Tuning the Sommerfeld coefficient of TiS (NiAs type) by strain along [1-100] under uniaxial stress

We want to find the strain along [1-100] under uniaxial stress at which TiS (NiAs type) has a Sommerfeld coefficient of 1.65 mJ/(K²·mol of atoms), to within 0.05 mJ/(K²·mol of atoms). The calculations are done with PBEsol+DMFT in w2dynamics. The crystal structures had been relaxed with r2SCAN before these calculations. The calculations assume a paramagnet at 600 K. Each run must use one of the settings -3.6, -2.4, -1.2 and 0 %. Other settings are not available.

The starting point is -1.2 %, with a result of 2.08 mJ/(K²·mol of atoms). The value is above the target. A single run does not show the direction, so we try 0 % next and obtain 2.41 mJ/(K²·mol of atoms). The last two runs, joined by a straight line, point to roughly -2.8 %. At -2.4 %, the nearest setting available, the result is 1.62 mJ/(K²·mol of atoms). The target is reached within the tolerance after three runs, and the search is complete.